The question addressed here is which pressure gives Ga3InSe2S2 (P3m1) a density of 5.192 g/cm³, to within 0.050 g/cm³. Runs are carried out with PBE+D3(BJ) in VASP 6.6.1. Only the settings 0, 1.5, 3 and 6 GPa are available for these runs.

A first calculation at 0 GPa returns 4.689 g/cm³. It is known that pressure raises the density. With the present value too low, the search therefore moves to 1.5 GPa, which returns 4.894 g/cm³.

A straight line through the last two runs reaches the target at about 3.7 GPa. The nearest available setting is 3 GPa, which gives 5.054 g/cm³. Still short of the target, though heading the right way, so the next run goes on to 6 GPa. The result is 5.317 g/cm³. Between the adjacent settings 3 GPa and 6 GPa the result crosses 5.192 g/cm³, but neither result is within tolerance, so no available setting qualifies. The closest is 6 GPa (5.317 g/cm³). Interpolating linearly between them gives an estimate of about 4.6 GPa.